### Finding the strain along [0001] under uniaxial stress that gave HfNbCN (R3m) a set volume per atom

The question was at which strain along [0001] under uniaxial stress the volume per atom of HfNbCN (R3m) came to 11.79 Å³, within 0.01 Å³. This was answered by RPBE calculations in SIESTA. We could run the calculations at -1.5, -1, -0.5 and 0 %, and at no other settings.

First run at -1 %: 11.76 Å³. Result too low. Because stretching a crystal usually gives it more volume, the search moved to 0 %, which returned 11.82 Å³. A linear estimate placed the target at about -0.50 %. The run was made at -0.5 % instead, as the nearest possible setting, and gave 11.79 Å³. The result lay within the tolerance, so the search stopped there.